The question here is at which share of Ni replaced by Ir the volume per atom of NiSi2 (fluorite) reaches 15.244 Å³, to within 0.100 Å³. We answer it with optPBE-vdW calculations in VASP. The calculations can only be run at the following settings: 0, 25, 50, 75 and 100 %.

We begin at 25 % and obtain 14.143 Å³. The value is below the target. With only one point we cannot yet say in which direction to move, so we try 75 % next and get 15.259 Å³.

This result meets the target within the tolerance, so we stopped the search at this point. If we interpolate between the runs, the setting for exactly 15.244 Å³ comes out at about 74.3 %.